## Looking through crystals of space group C2/m that contain oxygen for a crystal with a given shear modulus

Which of 12 crystals of space group C2/m that contain oxygen has a shear modulus of 47.08 GPa, within 4.00 GPa? We calculate the shear modulus one candidate at a time with MACE-MPA-0 in MACE 0.3.16.

Earlier calculations give the formation energy of each candidate, listed below.

```
candidate,formation energy (eV/atom)
Cs2NaCuO2,-1.099
Zr3Nb2O10,-3.041
Ga4SnO8,-1.969
ZrHfGe2O8,-2.616
SiGeSn2O8,-1.968
InAg7O4,-0.233
ScInSi2O7,-2.869
TiZn2SnO6,-2.081
ZnGeO3,-1.652
Mg4HfSiO8,-2.950
Li2ZnGeO4,-1.879
Mg4ZrHfO8,-3.117
```

Earlier results for crystals of space group C2/m that contain oxygen show that those with a higher formation energy mostly have a lower shear modulus. We use this to guide the choice. For Mg4ZrHfO8, the first candidate, we obtain 71.00 GPa. Too high. We move to ZrHfGe2O8, whose formation energy is higher at -2.616 eV/atom, and get 100.33 GPa. This time the rule of thumb fails: ZrHfGe2O8 takes us further from the target, which shows that the formation energy alone does not decide the outcome. We continue. Since the result is above the target, we pick a crystal with a higher formation energy, namely Cs2NaCuO2 (-1.099 eV/atom). It gives 5.55 GPa. Drawing a straight line through the two latest results suggests a formation energy of about -1.764 eV/atom. The closest remaining candidate is ZnGeO3 (-1.652 eV/atom), which gives 46.56 GPa. This is close enough, so the search ends with this crystal after four runs.